This record addresses the following question: at which pressure does the lattice parameter a of K3Sb (P6_3/mmc) reach 5.85 Å, within 0.02 Å? The answer is determined by calculations with r2SCAN in VASP 6.6.1. Results exist for the settings 0, 1, 2 and 4 GPa only. Intermediate settings were not computed.

A first calculation at 0 GPa gives 6.08 Å. As pressure usually shortens the lattice parameters, and the value obtained so far was too high, the search continued with 1 GPa. The result was 5.95 Å. A linear estimate from the last two results places the target near 1.8 GPa. The closest setting, 2 GPa, gives 5.86 Å. This is within the tolerance, and the search ends here.